## A target net spin moment per atom among crystals of three elements

Which of these 8 crystals of three elements reaches a net spin moment per atom of 1.403 μB? A miss of up to 0.030 μB is allowed. We compute the net spin moment per atom of one candidate after another, using RPBE in the unnamed code. The table shows the volume per atom for every candidate, taken from earlier calculations.

```
candidate,structure,volume per atom (Å³)
Ni2CuIr3,P3m1,13.475
CrCo2Si,Heusler,11.427
VCo2Si,Heusler,11.657
Ni2AgIr3,P3m1,14.322
NiPt2Ru,P4/mmm,14.595
FeCo2Si,Heusler,11.414
NiAg2Ru,P4/mmm,15.598
TiAlCo2,P4/mmm,12.760
```

Earlier work on crystals of three elements helps here. In those crystals, the net spin moment per atom mostly falls as the volume per atom rises. So we pick candidates accordingly.

1. Start with VCo2Si. The calculated net spin moment per atom is 0.747 μB.
2. The result is below the target. We move to FeCo2Si, with a smaller volume per atom of 11.414 Å³. Its result is 1.402 μB.

This crystal meets the target of 1.403 μB. The search is complete.